Problem: find the volume per atom for which the pressure of Yb (Pm-3m) equals 1.0 GPa within a tolerance of 0.1 GPa. Calculations use revPBE in the unnamed plane-wave code. Consider only 38.882, 40.573, 42.263 and 43.954 Å³, since runs at any other setting are not possible here.

At 43.954 Å³, the calculation yields −0.4 GPa. With the value too low, the next setting is chosen on the side indicated by the fact that a smaller volume means a higher pressure. This is 40.573 Å³, and the result is 0.4 GPa. Drawing a straight line through the last two results puts the target near 38.0 Å³. The closest setting available is 38.882 Å³. It gives 1.0 GPa. This meets the target of 1.0 GPa within the tolerance. The search ends after three runs.

For reference, every run is collected in the following table, in order of execution.

\begin{tabular}{lr}
\hline
volume per atom (Å³) & pressure (GPa) \\
\hline
43.954 & -0.4 \\
40.573 & 0.4 \\
38.882 & 1.0 \\
\hline
\end{tabular}